**Control of the biaxial strain in the (0001) plane to set the density of Hf2CN4 (P-3m1)**

The target is a density of 8.055 g/cm³ ± 0.020 g/cm³ for Hf2CN4 (P-3m1). The biaxial strain in the (0001) plane is varied and each setting is evaluated with PET-OMat-S+D3(BJ) in UPET. Calculations are available only at the following settings: 0, +1, +2 and +3 %.

An initial run at 0 % gives 8.273 g/cm³. It is known that stretching a crystal usually lowers its density. As the value so far is too high, the search moves to +2 %, which gives 8.054 g/cm³. As this is within tolerance of the target value, no further runs are needed.